**Finding a crystal with a target minimum direct gap among crystals of space group C2/m**

We search among 10 crystals of space group C2/m for a crystal with a minimum direct gap of 2.36 eV, within 0.20 eV. We calculate the minimum direct gap for one candidate at a time with optB88-vdW in CP2K.

We list the known mean atomic mass of the candidates below.

```
candidate,mean atomic mass (u)
HfSi3O8,32.56
AlSe,52.98
SnPS3,49.17
HfSeS,96.51
Zr2PtSnS8,62.73
SnPO3,39.54
Lu2Si2O7,47.10
AuBiCl4,91.29
AlCl3,33.33
SnPSe3,77.32
```

The choice of candidates follows a trend seen in earlier results for crystals of space group C2/m. In these, a higher mean atomic mass usually comes with a smaller minimum direct gap.

Our first calculation, for SnPSe3, gives 0.50 eV. Since the result is too low, the next candidate has a lower mean atomic mass. AlSe (52.98 u) gives 2.34 eV. The value matches the target of 2.36 eV within the tolerance, so this crystal ends the search after two runs.